The search concerned SiO2 (I-42d): at which biaxial strain in the (100) plane would its minimum direct gap be 7.31 eV, within 0.03 eV? It was carried out with HSE06 in VASP. Calculations could be performed at -2.4, -1.2, 0, +1.2 and +2.4 %, and at these settings alone.

The search began at 0 %, where the value came out at 7.59 eV. As the result lay above the target and the direction was not yet known, a second run was made at +1.2 %. This gave 7.45 eV. A linear estimate from the last two runs placed the target near +2.4 %. The run was made at the nearest available setting, +2.4 %, and gave 7.29 eV. The result was therefore close enough to the target of 7.31 eV, and no further runs were made.